Goal: a band gap of 1.2 eV (tolerance 0.2 eV) among 11 crystals that contain boron. Method: PBEsol in GPAW, one candidate per run. Structural relaxation was done separately, with PBE, before these runs. The candidates and their known mean atomic mass are as follows.

```
candidate	structure	mean atomic mass (u)
LiZnB2	P-6m2	23
LuB3O6	C2	30
Al2Ga3BN6	P3m1	30
InBSbN	R3m	65
SiPbB2O6	R-3	35
TaB	rock salt	96
AlGaBSb3	P3m1	79
B6PN5	Cm	14
AlInB2N4	P3m1	27
Ga2B3As2N3	Cm	36
Al2In3BAs6	Cm	72
```

Earlier results for crystals that contain boron show that those with a higher mean atomic mass mostly have a smaller band gap. I use this to guide the choice.

1. My first calculation was for TaB. It gave 0.0 eV.
2. To bring the value up, I picked Al2In3BAs6, with a lower mean atomic mass (72 u), and got 0.0 eV.
3. The result is below the target. Next came Ga2B3As2N3, with a lower mean atomic mass of 36 u, which gave 0.4 eV.
4. Since the value falls short of the target, I took LiZnB2, whose mean atomic mass is lower at 23 u. The result was 0.0 eV.
5. For LiZnB2 the value moved the wrong way, so the mean atomic mass is only a rough guide. The search continued. To bring the value up, I picked B6PN5, with a lower mean atomic mass (14 u), and got 1.2 eV.

That matches the target of 1.2 eV within the tolerance, so this is the crystal I was after.